Target: a minimum direct gap of 5.38 eV for ZnSiN2 (Pna2_1), within 0.03 eV. The pressure is varied, and each run is calculated with HSE06@PBE in GPAW 26.7.0. Before the calculations, each structure was relaxed with r2SCAN. Results can be obtained for 0, 5, 10, 15 and 20 GPa, but not for intermediate or other settings.

Starting at 0 GPa, the result is 5.20 eV.

With the value of the first run too low at the extreme setting, the search can proceed in one direction only. It continues with 5 GPa, giving 5.39 eV.

This is within tolerance of the target, 5.38 eV, and the search ends after two runs.